Target: a minimum direct gap of 0.82 eV for InAs (zinc blende), within 0.01 eV. The thickness of a film with (110) faces is varied, and each run is calculated with vdW-DF-cx in VASP 6.6.1. All structures had been relaxed with r2SCAN before these calculations. The available settings are limited to 4.3, 6.5, 8.6 and 10.8 Å.

The first run, at 10.8 Å, gives 0.58 eV. With the value of the first run too low at the extreme setting, the search can proceed in one direction only. It continues with 8.6 Å, giving 0.79 eV. The step was too small. Going further, to 6.5 Å, gives 0.82 eV. This is within tolerance of the target, 0.82 eV, and the search ends after three runs.